# Choosing the strain along [100] under uniaxial stress at which ZrTi3Si4 (Pm) attains a required mean nearest-neighbour distance

For ZrTi3Si4 (Pm), which strain along [100] under uniaxial stress gives a mean nearest-neighbour distance of 2.472 Å, within 0.001 Å? We answer this with calculations in the unnamed code, using PBEsol. A run may be requested at -3.6, -2.4, -1.2 and 0 %, but not at any other setting.

Starting at -1.2 %, we obtain 2.492 Å.
So far the result is too high. Given that stretching a crystal usually moves its atoms apart, the setting on the side indicated is -2.4 %, and it yields 2.482 Å.
Drawing a straight line through the last two results, we expect the target at about -3.6 %. The nearest setting we can use is -3.6 %. It gives 2.472 Å.
The value lies inside the tolerance, so the search finishes with three runs.